We search for the biaxial strain in the (100) plane at which the mean nearest-neighbour distance of Hf2TiCrN4 (P2/m) reaches 2.192 Å within 0.001 Å, computing each run with PET-OMat-S in UPET. Runs are possible only at 0, +0.5, +1 and +1.5 %, and the search therefore stays within this set.

We start at 0 % and obtain 2.174 Å. The current value is too low. Since stretching a crystal usually moves its atoms apart, the search moves to +0.5 %, which gives 2.180 Å. Drawing a straight line through the last two results, we expect the target at about +1.50 %. The run at +1.5 %, the nearest setting, yields 2.192 Å. With this result inside the tolerance around the target of 2.192 Å, the search concludes after three runs.